The aim here is to find the biaxial strain in the (110) plane for which Ga4InAs5 (I-4m2) has a mean nearest-neighbour distance of 2.5118 Å, within 0.0020 Å, using SevenNet-l3i5 calculations in SevenNet. Runs are limited to -3, -2, -1 and 0 %, and no intermediate settings are available.

We begin at −3 %, which gives 2.4920 Å. So far the value is too low. It is known that stretching a crystal usually moves its atoms apart. The search therefore moves to −2 %, which gives 2.5003 Å. The last two results define a straight line that meets the target at about −0.6 %. At −1 %, the nearest setting available, the value is 2.5087 Å. Moving further in the same direction, to 0 %, is the next step, since the last one was right but insufficient. It gives 2.5171 Å. No setting meets the tolerance. The target of 2.5118 Å lies between the results for the neighbouring settings −1 % and 0 %, but neither is close enough. The closer of the two is −1 %, with 2.5087 Å, and a straight line between the two results reaches the target at about −0.6 %.

A summary of these runs, in the order in which they were performed, is given in the following table.

| strain (%) | mean nearest-neighbour distance (Å) |
|---|---|
| −3 | 2.4920 |
| −2 | 2.5003 |
| −1 | 2.5087 |
| 0 | 2.5171 |